## Selecting from films with (100) faces a crystal with a required ionisation energy

Which of 9 films with (100) faces has an ionisation energy of 6.97 eV, within 0.10 eV? To find out, the ionisation energy was calculated for one candidate after another with PBEsol in Quantum ESPRESSO. For each of the candidates, the mean nearest-neighbour distance is known from previous calculations. These values are given below.

```
candidate          crystal structure    film  mean nearest-neighbour distance (Å)
MnZnCl2F2(100)                  Cmmm  13.6 Å                               2.1439
ZrTiO4(100)                     C2/m  10.1 Å                               1.9615
Si2GeN4(100)                  P2_1/m  13.5 Å                               1.7361
GaIn2As3(100)                  I-4m2   6.3 Å                               2.5524
Ba2Mn2Se2OF2(100)             I4/mmm   4.2 Å                               2.4047
CdHg4Te5(100)                  I-4m2   6.9 Å                               2.7821
ZrBN2Cl(100)                   I-4m2   7.8 Å                               1.7314
RbNaLi2O2(100)                Pmn2_1   3.4 Å                               2.0137
GeO2(100)                     rutile  11.1 Å                               1.8605
```

In earlier results for films with (100) faces, the mean nearest-neighbour distance and the ionisation energy mostly move in opposite directions, with a larger mean nearest-neighbour distance going with a lower ionisation energy, and this guided the choice. I began with Ba2Mn2Se2OF2(100), which gives 4.11 eV. Since the result is too low, I moved to Si2GeN4(100), whose mean nearest-neighbour distance is smaller at 1.7361 Å, and this gives 6.93 eV. The result is within the tolerance of the target, which means this is the crystal being looked for. The search took two runs.